This section asks which strain along [11-20] under uniaxial stress gives LiNbO3 (R3c) a band gap of 6.007 eV, within 0.003 eV. Each run is a GLLB-SC calculation in GPAW. All calculations start from structures that had already been relaxed with PBE. The choice is restricted to the settings 0, +0.8, +1.6 and +2.4 %, since runs are possible at these values only.

The search begins at 0 %, with a result of 6.016 eV. Next came +0.8 %, which gave 6.008 eV. It was chosen because the first run, made at the outermost setting, had produced a value that was too high, leaving only the settings on one side. This run meets the target. At +0.8 % we obtain 6.008 eV, and the search ends after two runs.